### Picking, from crystals of three elements, a crystal with a chosen minimum direct gap

We are given 10 crystals of three elements and need one with a minimum direct gap of 1.70 eV, to within 0.10 eV. Candidates are calculated one by one using PBE0@PBE in GPAW. All geometries come from an earlier relaxation with PBE.

Already available for each candidate is its mean atomic mass, as listed here.

```
candidate	structure	mean atomic mass (u)
KIO4	I4_1/a	38.33
KPd2O3	R-3m	49.99
AlBi3O6	R3	74.99
B3SbP2	Cc	36.02
HfPtSi	half-Heusler	133.89
Tl3PBr6	Fm-3m	112.35
TaSbO5	Cmmm	54.67
Al7GaN8	P3m1	23.17
Na3In2Cl5	C2/m	47.59
LiTaO3	C2/c	47.18
```

Here we rely on earlier results for crystals of three elements, in which a higher mean atomic mass mostly goes together with a smaller minimum direct gap.

1. A first calculation on KIO4 returns 5.23 eV.
2. Too high, then. Next is Tl3PBr6, whose mean atomic mass of 112.35 u is higher, and it yields 1.77 eV.

That result matches the target of 1.70 eV, and the search stops after two runs.